Screening crystals that contain tungsten for a prescribed density of states near the Fermi level

We search 13 crystals that contain tungsten for a density of states near the Fermi level of 0.850 states/eV per atom, allowing a tolerance of 0.030 states/eV per atom. Each candidate is treated individually with CP2K at the PBE level. All calculations were performed on structures previously relaxed at the LDA level. For every candidate, the mean atomic mass is available beforehand and is summarized in the table.

| candidate | mean atomic mass (u) |
|---|---|
| NbWCN (Cm) | 76 |
| TiWSi4 (F222) | 57 |
| Al2W (Cmmm) | 79 |
| NbWO4 (I-4m2) | 57 |
| VWO4 (Cmmm) | 50 |
| W2Te (P-3m1) | 165 |
| TaCrWP3 (P3m1) | 85 |
| MnW3 (R-3m) | 152 |
| CrWSi4 (Cmmm) | 58 |
| CoWAs (P4/nmm) | 106 |
| W2N (I4_1/amd) | 127 |
| TaNbW2CN3 (P4mm) | 87 |
| WMoN2 (Pmm2) | 77 |

As earlier results for crystals that contain tungsten show, candidates whose mean atomic mass is higher usually have a density of states near the Fermi level that is higher as well. The search is steered by this trend.

Calculation of the density of states near the Fermi level of TiWSi4, the first candidate, gives 0.317 states/eV per atom.

This result is too low, so a crystal with a higher mean atomic mass is chosen next: W2N, with a mean atomic mass of 127 u. It gives 0.577 states/eV per atom.

With the result too low, W2Te is selected for its higher mean atomic mass (165 u). Its calculated value is 0.850 states/eV per atom.

This identifies the crystal sought, and no further candidates need to be examined.